The target here is a density of 9.79 g/cm³ for Cr2WMoN4 (Pmm2), accepted within 0.02 g/cm³. Runs at different values of the biaxial strain in the (001) plane are calculated with SevenNet-0 in SevenNet until one meets it. Only the settings -1.5, -0.75, 0, +0.75 and +1.5 % can be computed.

The search starts at 0 %, where the result is 9.62 g/cm³. The next setting follows from the fact that stretching a crystal usually lowers its density. Since the value so far is too low, the run is made at -0.75 %, and the result is 9.71 g/cm³. A linear estimate from the last two results places the target near -1.42 %. The next run is therefore at -1.5 %, the closest setting available, and it gives 9.78 g/cm³. With this result inside the tolerance, the workflow stops, having used three runs in total.